The task is to find, among 12 crystals that contain osmium, a crystal whose Young's modulus is 216.8 GPa within 6.0 GPa. We use PET-MAD-S 1.6 in UPET 0.3.1 and calculate one candidate after the other.

For each candidate, the mean nearest-neighbour distance is known from earlier calculations, as shown in the table.

| candidate | structure | mean nearest-neighbour distance (Å) |
|---|---|---|
| OsTeSe | Pmn2_1 | 2.56 |
| LuYAgOs | F-43m | 3.00 |
| OsSi | CsCl type | 2.54 |
| LuYAuOs | F-43m | 2.99 |
| OsPb | P2_13 | 2.76 |
| Ta4RuOs3 | C2 | 2.70 |
| LuYZnOs | F-43m | 2.96 |
| Ta4Ru3Os | C2 | 2.69 |
| ZrOs | CsCl type | 2.83 |
| OsBiP | Pmn2_1 | 2.47 |
| LuYCuOs | F-43m | 2.93 |
| Li3Os4Si3 | C2/m | 2.42 |

For crystals that contain osmium, a larger mean nearest-neighbour distance mostly goes with a lower Young's modulus, according to earlier results. This helps us decide which candidate to try.

The first candidate is OsBiP, and its Young's modulus comes out as 238.9 GPa.

The result is above the target. We therefore pick a crystal with a larger mean nearest-neighbour distance, OsSi (2.54 Å), and get 356.2 GPa.

The result for OsSi is further off, although the rule of thumb said otherwise. This shows that the mean nearest-neighbour distance does not tell the whole story. We go on. We need a lower result, which points to a larger mean nearest-neighbour distance. LuYCuOs, with 2.93 Å, gives 100.3 GPa.

The last two results, joined by a straight line, point to a mean nearest-neighbour distance of about 2.75 Å. Among those left, OsPb is closest at 2.76 Å. It gives 108.0 GPa.

The value is too low, so we choose OsTeSe, which has a smaller mean nearest-neighbour distance of 2.56 Å. The calculation gives 218.4 GPa.

This lies within the tolerance of the target, so we have found our crystal.